### Looking for the pressure that gives Ta2CrN3 (P-62m) the wanted change in volume per atom

This search looks for the pressure that brings the change in volume per atom of Ta2CrN3 (P-62m) to -3.768 % (tolerance 0.100 %). Calculations use LAK in VASP. The available settings are limited to 3, 6, 9 and 12 GPa, and the answer must be sought among these.

First run at 6 GPa: -1.974 %.

That is too high, and one run doesn't show which way to go, so we tried 12 GPa next. It gives -3.742 %. This falls within the tolerance of the target, and the search ends after two runs.